Here the strain along [1-100] under uniaxial stress serves as the setting to be tuned. The goal is a uniaxial stress of 2.03 GPa for Al2CS (R-3m), within 0.20 GPa, as calculated with SevenNet-l3i5 in SevenNet. Each calculation must use one of the settings -1, -0.5, +0.5 and +1 %. Settings outside this list are not available.

The initial setting is +0.5 %. It gives 1.01 GPa.

The last result was too low. The correction follows from the fact that more stretching needs more tensile stress. The next run was made at +1 %. This gave 1.99 GPa. The result meets the target of 2.03 GPa within the tolerance. No further run is needed, and the search ends after two runs.